Finding the biaxial strain in the (001) plane that gives TiSiO4 (Pmmm) a target maximum zone-centre phonon frequency without LO shift

The question here is at which biaxial strain in the (001) plane the maximum zone-centre phonon frequency without LO shift of TiSiO4 (Pmmm) reaches 907.85 cm⁻¹, within 3.00 cm⁻¹, and we answer it with PBEsol calculations in VASP. The calculations can only be carried out at -3, -2, -1 and 0 %, so the answer has to come from among these settings.

The search begins at 0 %, where the value is 895.34 cm⁻¹.
The first run used the setting at the very end of the range, and its result came out too low. That leaves only the settings on one side of it, so the next run used −1 %, which gave 905.84 cm⁻¹.
This meets the tolerance, and the search is finished.